Matching a wanted ionisation energy within films that contain zinc

The target is an ionisation energy of 5.220 eV, within 0.060 eV, and the candidates are 10 films that contain zinc. Calculations with PBE in SIESTA 5.4.2 are run for one candidate after another. Earlier calculations provide the mean nearest-neighbour distance for every candidate, as shown in the following table.

| candidate | crystal structure | film | mean nearest-neighbour distance (Å) |
|---|---|---|---|
| ZnS(110) | – | 10 Å, S at the surface | 2.32 |
| Zn4CdTe5(100) | I-4m2 | 4.4 Å | 2.65 |
| Zn2SeS(11-20) | P3m1 | 5.9 Å | 2.36 |
| ZnSnSb2(110) | – | 9 Å, Sb at the surface | 2.73 |
| ZnSnSbAs(110) | – | 9 Å, As at the surface | 2.62 |
| CdZnS2(11-20) | R3m | 7.9 Å | 2.38 |
| MgZn2O3(001) | Immm | 18.0 Å | 2.11 |
| ZnSnO3(100) | C2/m | 12.6 Å | 1.99 |
| ZnO(001) | rock salt | 10.8 Å | 2.14 |
| Ta2ZnO6(001) | C2 | 5.8 Å | 1.87 |

Earlier results for films that contain zinc show that those with a larger mean nearest-neighbour distance mostly have a lower ionisation energy. The next candidate is chosen with this in mind.

The first candidate is CdZnS2(11-20), with a calculated ionisation energy of 5.990 eV. To bring the value down, the next candidate should have a larger mean nearest-neighbour distance. The choice is ZnSnSb2(110), at 2.73 Å, which gives 4.266 eV. By a straight line through the two latest results, the target lies near a mean nearest-neighbour distance of 2.54 Å. So next is ZnSnSbAs(110), at 2.62 Å: 4.592 eV. With the results at hand and the rule that steered the search, a suitable crystal would have a mean nearest-neighbour distance somewhere between 2.38 Å and 2.62 Å. Among the candidates not yet tried, none lies in that range, and the search is closed after three runs. For reference, the closest value found was 4.592 eV, obtained for ZnSnSbAs(110).